Task: find the strain along [110] under uniaxial stress at which the maximum atomic spin moment of TiCo4W (F-43m) reaches 0.486 μB, within 0.010 μB. Calculations use PBE in VASP. No settings other than -3, -2, -1 and 0 % can be run.

At -2 %, the first calculation yields 0.458 μB. Below target. A run at -1 % is added to determine the direction and returns 0.428 μB. A straight line through the two latest points meets the target near -2.9 %, so -3 % is chosen. Result: 0.512 μB. The target of 0.486 μB lies between the results for -3 % and -2 %, which are neighbouring settings, but neither result falls within tolerance. The closest is -3 %, at 0.512 μB. Linear interpolation between the two reaches the target at about -2.5 %. The search ends without a matching setting.

For reference, the following table gives every run made so far, in chronological order.

```
strain (%)  max. spin moment of an atom (μB)
-2                                     0.458
-1                                     0.428
-3                                     0.512
```